We want the thickness of a film with (11-20) faces at which the minimum direct gap of Mg2Hg2SeS3 (R3m) reaches 1.345 eV, within 0.050 eV. PBE calculations in the unnamed code answer this. Only a fixed set of settings is available: 4.2, 6.3, 8.4 and 10.5 Å.

We begin with 8.4 Å. This gives 1.603 eV. The result lies too high. A single run cannot show the trend. We test 6.3 Å and get 1.683 eV. The value moves away from the target. We go the other way, to 10.5 Å. The result is 1.364 eV. This lies within the tolerance of the target, so the search ends.

For reference, the table collects all runs in order.

\begin{tabular}{lr}
\hline
thickness (Å) & minimum direct gap (eV) \\
\hline
8.4 & 1.603 \\
6.3 & 1.683 \\
10.5 & 1.364 \\
\hline
\end{tabular}